**Finding the biaxial strain in the (001) plane that gives Hf2CdAg (P4mm) a set volume per atom**

Target: a volume per atom of 21.209 Å³ for Hf2CdAg (P4mm), within 0.030 Å³. Calculations with PBE in VASP 6.6.1 search over biaxial strain in the (001) plane. Runs can be made at -1.5, 0, +1.5 and +3 % and at no other settings.

The first run, at 0 %, gives 20.856 Å³. It is known that stretching a crystal usually gives it more volume. With the current value too low, the next setting is +3 %, giving 21.214 Å³. That meets the target of 21.209 Å³ within tolerance. The search stops here, after two runs. By interpolation, about +2.96 % would give exactly 21.209 Å³.